The aim is to find the pressure at which the lattice parameter a of NiCuTeSe (R3m) equals 3.689 Å to within 0.005 Å. Calculations were performed with PBEsol in SIESTA. Within this data set, the setting takes the values 0, 4, 8 and 12 GPa only.

The search starts at 4 GPa, with a result of 3.658 Å. Because pressure usually shortens the lattice parameters and the present value is too low, setting 0 GPa was taken next. It gave 3.688 Å. The deviation from the target of 3.689 Å is within the tolerance, and the search ends after two runs.